Which of 10 crystals of two elements comes to a band gap of 2.46 eV, within 0.10 eV, is found by calculating the candidates one after another with HSE06 in the unnamed code. Before these calculations, each structure was relaxed with another method, PBEsol. The following table shows the mean atomic mass of each candidate, a property available before the search begins.

| candidate | mean atomic mass (u) |
|---|---|
| GeSe2 (Fdd2) | 76.9 |
| CdTe (rock salt) | 120.0 |
| Sr3As2 (R-3c) | 82.5 |
| Al3Cu5 (Cmmm) | 49.8 |
| Sn3O4 (P4_2/mbc) | 60.0 |
| SiO2 (rutile) | 20.0 |
| Pb3O4 (P4_2/mbc) | 97.9 |
| MnTe (rock salt) | 91.3 |
| SnO2 (P6_222) | 50.2 |
| NbAg4 (I4/m) | 104.9 |

The choice of candidates is guided by what earlier results show for crystals of two elements: a higher mean atomic mass usually comes with a smaller band gap.

The calculation for Sr3As2, the first candidate, gives 1.52 eV. The result is below the target. Turning to a crystal with a lower mean atomic mass, we pick GeSe2 (76.9 u) and get 2.41 eV. This result is within the tolerance, and so this crystal is the answer to the search.